Which biaxial strain in the (001) plane brings the mean nearest-neighbour distance of HfGeO4 (I4_1/a) to its target value

For HfGeO4 (I4_1/a) we set out to find the biaxial strain in the (001) plane at which its mean nearest-neighbour distance reaches 1.841 Å, within 0.002 Å, by calculation with r2SCAN in the unnamed plane-wave code. Only the settings -1.2, 0, +1.2 and +2.4 % were available for runs, and no values between them have been computed.

At 0 %, the first calculation returned 1.831 Å. The value obtained so far was too low, and since stretching a crystal usually moves its atoms apart, the search moved to +2.4 %, which gave 1.854 Å. A straight line through the last two runs reaches the target at about +1.0 %. The nearest available setting is +1.2 %, and the run there gave 1.842 Å. Since this is within the tolerance, the search was complete.